This section looks for a maximum gap near the Fermi level of 0.6 eV, to within 0.1 eV, among 13 gold-doped crystals. The maximum gap near the Fermi level of each candidate is computed separately with HSE06 in the unnamed code. The following table gives each candidate with its change in volume per atom, taken from earlier calculations.

| candidate | crystal structure | defect | change in volume (%) |
|---|---|---|---|
| ZnCdSi2P4 | I-4 | Au-doped, cell of 40 atoms | -0.8 |
| ZnCdSi2As4 | I-4 | Au-doped, cell of 64 atoms | 0.2 |
| InCdAgSe3 | Cm | Au-doped, cell of 36 atoms | -0.7 |
| Si2N2O | Cmc2_1 | Au-doped, cell of 40 atoms | 1.3 |
| Ge3N4 | P6_3/m | Au-doped, cell of 42 atoms | 0.2 |
| PbTiO3 | P4mm | Au-doped, cell of 40 atoms | 1.7 |
| Nb2O5 | C2/c | Au-doped, cell of 42 atoms | -0.8 |
| Cu2AgPS4 | Pmn2_1 | Au-doped, cell of 32 atoms | 2.0 |
| LiNbO3 | R3c | Au-doped, cell of 40 atoms | 3.2 |
| Sn2Pb4Te5Se | P3m1 | Au-doped, cell of 36 atoms | -0.9 |
| BeSe | zinc blende | Au-doped, cell of 54 atoms | 1.7 |
| MgHgS2 | Cm | Au-doped, cell of 32 atoms | 0.1 |
| Sn2PbTeSe2 | P2_1 | Au-doped, cell of 24 atoms | -0.9 |

Since earlier results for gold-doped crystals mostly pair a larger change in volume per atom with a larger maximum gap near the Fermi level, the candidates are chosen accordingly. The first candidate is Au-doped LiNbO3, with a maximum gap near the Fermi level of 3.6 eV. The value is too high, so we turn to Au-doped InCdAgSe3, whose change in volume per atom is smaller at -0.7 %. Its result is 0.6 eV. With a result inside the tolerance, this is the crystal sought, found after two runs.